### Which pressure gives H11C23S2O2F5 (P-1) the wanted minimum direct gap

Goal: a minimum direct gap of 1.562 eV for H11C23S2O2F5 (P-1), within 0.005 eV, by choice of pressure. The runs are done with rVV10 in Quantum ESPRESSO. The choice of settings is limited to 0, 0.5, 1, 1.5 and 2 GPa.

We start at 0 GPa and obtain 1.572 eV. The first result, taken at an end of the range, was too high. This leaves only one direction open. Running with 0.5 GPa gives 1.548 eV. The settings 0 GPa and 0.5 GPa are neighbours, and the target of 1.562 eV lies between their results. Neither result is within the tolerance. The closest is 0 GPa, with 1.572 eV. A straight line between the two results reaches the target at about 0.21 GPa.